Biaxial strain in its plane as a means of setting the mean nearest-neighbour distance of OsReO6 (single layer)

For OsReO6 (single layer), we seek the biaxial strain in its plane that brings the mean nearest-neighbour distance to 1.841 Å, allowing a deviation of 0.001 Å. The values come from VASP 6.6.1 calculations with r2SCAN. Calculations are available at 0, +0.8, +1.6 and +3.2 % and at no other settings.

A first calculation is made at 0 % and returns 1.816 Å. So far the result is too low. It is known that stretching a crystal usually moves its atoms apart, and this points the search toward +1.6 %. The value there is 1.828 Å. According to a straight line through the two most recent results, the target lies at about +3.33 %. Since the nearest setting available is +3.2 %, the next run is made there and gives 1.841 Å. Since this falls within the tolerance, the search is complete.